The task was to find, by calculation with r2SCAN in the unnamed code, the isotropic strain at which FeS2 (Pnnm) has a shortest interatomic distance of 2.230 Å within 0.006 Å. I should say that runs are possible at -5.34, 0, +0.74 and +4.8 % and at nothing in between.

Starting at -5.34 %, the result was 2.099 Å. The value so far is too low. Since stretching the lattice lengthens the bonds, the next setting belongs on the side that corrects this, so I tried 0 %, which gives 2.216 Å. Going by a straight line through the last two points, the target should be reached near +0.64 %. The nearest available setting, +0.74 %, gave 2.232 Å. That meets the target within the tolerance, so there was no need to go further. In all, the search used three runs.

The runs described so far are listed below in the order they were made.

| strain (%) | shortest distance (Å) |
|---|---|
| -5.34 | 2.099 |
| 0 | 2.216 |
| 0.74 | 2.232 |